## Which biaxial strain in the (001) plane gives Na3CuO2 (Ibam) the density we want

The target is a density of 3.352 g/cm³ for Na3CuO2 (Ibam), within 0.006 g/cm³. I varied the biaxial strain in the (001) plane and calculated each setting with PET-OMat-S in UPET 0.3.1. Any run would have to use one of -2.4, -1.6, -0.8 and 0 %.

At -0.8 %, the first result is 3.273 g/cm³. Right now the value is too low. Since stretching a crystal usually lowers its density, I moved to -1.6 %. The value there is 3.311 g/cm³. Drawing a straight line through the last two points puts the target near -2.46 %. The nearest setting I can use is -2.4 %. It gives 3.349 g/cm³. This is close enough to 3.352 g/cm³. The search ends after three runs.